The task is to find which of 11 crystals that contain chlorine has a band gap of 2.5 eV, within 0.1 eV. The band gap is computed with r2SCAN in the unnamed plane-wave code, one candidate at a time. The table below lists the formation energy of each candidate, taken from earlier calculations.

| candidate | structure | formation energy (eV/atom) |
|---|---|---|
| Au4N3Cl3 | C2 | 0.758 |
| KIn2Cl3 | Immm | -1.350 |
| Li2AuCl3 | P-3m1 | -1.316 |
| Cs2Sn2Br3Cl3 | Pmm2 | -1.550 |
| Cs6BrCl3O | R-3c | -1.937 |
| Tl2ICl | P4/mmm | -0.973 |
| Cs3TlSn2Cl12 | P-4m2 | -1.662 |
| Cs3Sr2PbCl9 | P-3m1 | -2.336 |
| Cs2Pb2IBr2Cl3 | Pmm2 | -1.624 |
| Rb2Pb2IBr2Cl3 | Pmm2 | -1.559 |
| Au2BrCl | I4_1md | -0.281 |

We rely on a trend seen earlier for crystals that contain chlorine: where the formation energy is higher, the band gap is mostly smaller. This helps decide which candidate comes next.

The calculation for Au4N3Cl3, our first candidate, returns 0.2 eV. Too low. We move to a crystal with a lower formation energy, namely Tl2ICl (-0.973 eV/atom), which gives 2.1 eV. The last two results, joined by a straight line, indicate a formation energy of about -1.337 eV/atom. The next candidate is therefore KIn2Cl3, whose formation energy of -1.350 eV/atom is closest, and the calculation gives 2.5 eV. That result is within the tolerance, so this crystal is the one sought.